For Si3Ge3N8 (P-6), the aim was to find the share of Si replaced by Sn at which the density came to 4.2 g/cm³, to within 0.1 g/cm³. This was done by calculations with MACE-MPA-0, using MACE. No settings other than 0, 33.3, 66.7 and 100 % could be used for the runs.

The value obtained in the first run, at 66.7 %, was 5.2 g/cm³. The value was too high. Since one run alone did not indicate the direction, a second one followed at 0 %, giving 4.2 g/cm³. The result at 0 %, 4.2 g/cm³, was close enough to 4.2 g/cm³, and the search stopped there.